Which pressure gives HfTiV4H8 (I-4) the lattice parameter c I want

To find the pressure at which the lattice parameter c of HfTiV4H8 (I-4) comes to 7.6975 Å, give or take 0.0100 Å, I did a series of PBE runs in VASP. Runs are possible at 0, 4, 8 and 16 GPa and at no other settings.

Starting at 16 GPa, I get 7.5999 Å. The result so far is too low. Since pressure usually shortens the lattice parameters, I moved to 8 GPa, which gives 7.6953 Å. This meets the target of 7.6975 Å within the tolerance, and I stopped after two runs.